Goal: find, among 8 crystals that contain zirconium, a crystal whose volume per atom is within 0.3 Å³ of 17.2 Å³. The volume per atom of each candidate is calculated separately with OFR2 in VASP. The mean atomic mass of each candidate, known beforehand, is listed here.

| candidate | structure | mean atomic mass (u) |
|---|---|---|
| Zr2TiIn | P4/mmm | 86.28 |
| ZrAlAu | half-Heusler | 105.06 |
| ZrHf2N | Cmmm | 115.55 |
| Zr2InN | P6_3/mmc | 77.82 |
| KSrZr2O6 | P4/mmm | 40.52 |
| ZrTi2C | Cmmm | 49.74 |
| Zr5C2N3 | P-6m2 | 52.22 |
| ZrNb2VN4 | P3m1 | 48.00 |

Earlier results for crystals that contain zirconium show that those with a higher mean atomic mass mostly have a larger volume per atom. This guides the choice of candidates.

We start with ZrNb2VN4: 10.4 Å³.

Too low. Next is ZrHf2N, whose mean atomic mass is higher at 115.55 u. Result: 17.3 Å³.

The search therefore ends: this is the crystal sought.